## Finding the thickness of a film with (11-20) faces that gives InHgPSe (R3m) the wanted band gap

This entry searches for the thickness of a film with (11-20) faces at which the band gap of InHgPSe (R3m) is 1.72 eV, allowing 0.01 eV. HSE06 calculations in the unnamed code supply the values. The calculations can be set up at 6.3, 8.4, 10.5 and 12.6 Å, and at no other settings.

The first run, at 8.4 Å, gives 1.69 eV.

That is lower than wanted. A second run at 12.6 Å, to find the direction, gives 1.36 eV.

Wrong direction. The run at 6.3 Å, on the other side, gives 1.72 eV.

With this result inside the tolerance, the search is complete after three runs.

For reference, here are all of these runs in the order they were carried out.

```
thickness (Å),band gap (eV)
8.4,1.69
12.6,1.36
6.3,1.72
```